### Target volume per atom for GeSn2Se6 (P-31m): a search over biaxial strain in the (0001) plane

At which biaxial strain in the (0001) plane does the volume per atom of GeSn2Se6 (P-31m) reach 24.552 Å³, within 0.030 Å³? I answer this with MACE-MPA-0+D3(BJ) calculations in MACE. The settings I can compute are limited to -1.2, 0, +1.2 and +2.4 %.

Run one, at 0 %: 24.356 Å³. My current result is too low, and stretching a crystal usually gives it more volume. I therefore chose +1.2 % and obtained 24.558 Å³.

It matches the target of 24.552 Å³ within the tolerance. Search complete. An interpolation between the runs places exactly 24.552 Å³ near +1.16 %.